# A search of crystals of four elements for a given formation energy

Target: a formation energy of -1.431 eV/atom, within 0.080 eV/atom, among 11 crystals of four elements. Method: r2SCAN in VASP 6.6.1, one candidate per run. Earlier calculations give the mean nearest-neighbour distance for every candidate, as the following table shows.

| candidate | structure | mean nearest-neighbour distance (Å) |
|---|---|---|
| Mg2SiGeAs4 | I-4 | 2.43 |
| HfTi4NbN6 | P3m1 | 2.14 |
| Pb2Sb2Te3S2 | Cm | 2.78 |
| ZrTi3Si3Ge | Pm | 2.52 |
| AlGa2InS6 | R3 | 2.40 |
| Sr3VPO8 | R3m | 1.82 |
| GaIn2AsP2 | Cc | 2.45 |
| AlRuBi2O6 | R-3m | 2.00 |
| Ti3SnPb2O9 | P-3m1 | 2.12 |
| LaAl2Bi5O12 | Cm | 2.01 |
| Al2In3As3P2 | R3m | 2.49 |

Earlier results for crystals of four elements show that those with a larger mean nearest-neighbour distance mostly have a higher formation energy. This guides the choice of the next candidate.

The first candidate is Pb2Sb2Te3S2, with a formation energy of -0.282 eV/atom.

Because the last result exceeds the target, Mg2SiGeAs4 is taken next for its smaller mean nearest-neighbour distance of 2.43 Å. Its result is -0.396 eV/atom.

The value is too high. We move to a smaller mean nearest-neighbour distance and take Ti3SnPb2O9 (2.12 Å), which gives -2.507 eV/atom.

The result lies below the target, which points to a larger mean nearest-neighbour distance. The next candidate is AlGa2InS6, with 2.40 Å, and it gives -0.794 eV/atom.

The value is too high, so the search turns to a smaller mean nearest-neighbour distance: HfTi4NbN6, at 2.14 Å, gives -1.833 eV/atom.

The search ends here without a match. From the results so far and the rule that guided the search, the wanted crystal should have a mean nearest-neighbour distance between 2.14 Å and 2.40 Å, but none of the untried candidates falls in that range. The closest result was that of HfTi4NbN6, with -1.833 eV/atom.